### Screening crystals of four elements for a given longitudinal speed of sound

Among 12 crystals of four elements, one is sought whose longitudinal speed of sound equals 4.104 km/s within 0.100 km/s. Each candidate is calculated in turn with PET-OMat-S in UPET. Each candidate's mean atomic mass is known beforehand and appears in the following table.

| candidate | structure | mean atomic mass (u) |
|---|---|---|
| Co6NiPdSi8 | R3 | 46 |
| AlGa2InSb4 | Cm | 96 |
| Ba2Mg3Hf2Co2 | P2/m | 91 |
| AlIn2SbAs2 | Imm2 | 88 |
| Zr2HfSi3N8 | P1 | 40 |
| NaLiCo2O4 | C2/m | 26 |
| In2NiCu4Ag | Pm | 81 |
| In2AgAsSe2 | I-4m2 | 95 |
| Mg2Cu2SnSb | Pmn2_1 | 69 |
| Al2In2As3P | Pmm2 | 67 |
| MgCdCu2O4 | P3m1 | 41 |
| WMoSi3Ge | Amm2 | 73 |

Earlier results for crystals of four elements indicate that the mean atomic mass and the longitudinal speed of sound mostly move in opposite directions. Candidates with a higher mean atomic mass are therefore expected to have a lower longitudinal speed of sound.

Starting with MgCdCu2O4, the search obtains a longitudinal speed of sound of 5.265 km/s.

Because the last result is too high, the search moves to a crystal with a higher mean atomic mass, namely Al2In2As3P (67 u). The result is 4.855 km/s.

Since the result is above the target, a crystal with a higher mean atomic mass is chosen next. This is In2NiCu4Ag, whose mean atomic mass is 81 u, and its result is 4.034 km/s.

This is close enough to the target of 4.104 km/s, and the search among the crystals ends here.